Finding the share of Ge replaced by C that gives Si3Ge5 (P3m1) a desired volume per atom

The question addressed here is at which share of Ge replaced by C the volume per atom of Si3Ge5 (P3m1) reaches 10.19 Å³, within 0.70 Å³, and it is answered by GFN1-xTB calculations in tblite. Calculations are available only at 0, 20, 60, 80 and 100 %, so the answer can be given only in terms of these settings.

Starting at 80 %, the first run returns 11.72 Å³. The value lies above the target, but one run alone cannot show which way to go, and a second run at 60 % therefore follows. It gives 14.76 Å³. The last step went the wrong way, so the next run is made on the other side, at 100 %, giving 9.93 Å³. This lies within the tolerance of the target, and the search therefore ends here. If one interpolates between the runs, exactly 10.19 Å³ is expected at about 97.1 %.